The question for Zr (hcp) is at which pressure its mean nearest-neighbour distance reaches 3.1567 Å, within 0.0020 Å. We are answering it with PBE calculations in CP2K 2026.2. Only 0, 1.5, 3 and 4.5 GPa are open to us as settings for the runs.

Starting from 0 GPa, we get 3.1997 Å. So far the result is too high. Since pressure usually brings the atoms closer together, we moved to 3 GPa next, and that gave 3.1705 Å. Following a straight line through the last two runs, the target should be near 4.4 GPa. At 4.5 GPa, the nearest setting available, we get 3.1572 Å. We are now within the tolerance of the target, so no further runs are needed. In total the search took three runs.